Which of 12 crystals of space group P3m1 that contain sulfur has a band gap of 1.692 eV within 0.070 eV? The band gap is calculated with TPSS in VASP, one candidate at a time. Structural relaxation was carried out beforehand with PBEsol.

The table gives the known mean atomic mass of each candidate.

<table>
<tr><th>candidate</th><th>mean atomic mass (u)</th></tr>
<tr><td>Zn8Se3S5</td><td>58</td></tr>
<tr><td>CdZnS2</td><td>60</td></tr>
<tr><td>NaLiS2</td><td>24</td></tr>
<tr><td>Hg2SeS</td><td>128</td></tr>
<tr><td>MgZn3Se2S2</td><td>55</td></tr>
<tr><td>ZnCdSeS</td><td>72</td></tr>
<tr><td>Mg8Se3S5</td><td>37</td></tr>
<tr><td>LiNiSeS</td><td>44</td></tr>
<tr><td>HgPbSeS</td><td>130</td></tr>
<tr><td>Zn3CdS4</td><td>55</td></tr>
<tr><td>ZnHgSeS</td><td>94</td></tr>
<tr><td>Cd2SeS</td><td>84</td></tr>
</table>

Earlier results for crystals of space group P3m1 that contain sulfur show that those with a higher mean atomic mass mostly have a smaller band gap, which guides the choice.

We start with MgZn3Se2S2, whose band gap comes out as 1.793 eV. The value exceeds the target, so Zn8Se3S5, with a higher mean atomic mass of 58 u, comes next and gives 1.687 eV. This result is within tolerance of the target, so this is the crystal sought.